**Selection of a crystal with a required band gap from crystals that contain scandium**

Which of 12 crystals that contain scandium has a band gap of 3.108 eV, to within 0.200 eV? Candidates are calculated one after another with PBEsol in SIESTA 5.4.2. Earlier calculations provide the volume per atom for every candidate, as given in the following table.

| candidate | volume per atom (Å³) |
|---|---|
| ScCdAg2 (Heusler) | 18.289 |
| Sc2SnO5 (Cmcm) | 13.517 |
| ScAl3Ga4P8 (Fmm2) | 21.185 |
| ScRu (CsCl type) | 15.934 |
| ScAl3O6 (R3) | 9.272 |
| ScAlO3 (C2/c) | 9.450 |
| Y2ScInN4 (I-4m2) | 13.278 |
| LiScS2 (R-3m) | 17.296 |
| LiScNCl (R3m) | 13.817 |
| Sc3InO6 (Cm) | 12.287 |
| Sc3AlC (Pm-3m) | 17.926 |
| ScPt3 (Cu3Au type) | 15.401 |

Previous results for crystals that contain scandium suggest that the band gap is mostly smaller when the volume per atom is larger, and the candidates are chosen accordingly. The first candidate is ScRu, whose band gap comes out as 0.000 eV. This lies below the target. With its smaller volume per atom of 9.450 Å³, ScAlO3 is calculated next and gives 3.957 eV. With the value too high, Sc3InO6 is chosen next for its larger volume per atom of 12.287 Å³. The calculation returns 3.358 eV. A straight line through the last two results puts the target at a volume per atom of about 13.471 Å³. Among the remaining candidates, Sc2SnO5 comes nearest, with 13.517 Å³, and it gives 3.209 eV. With this result inside the tolerance, the crystal sought has been found after four runs.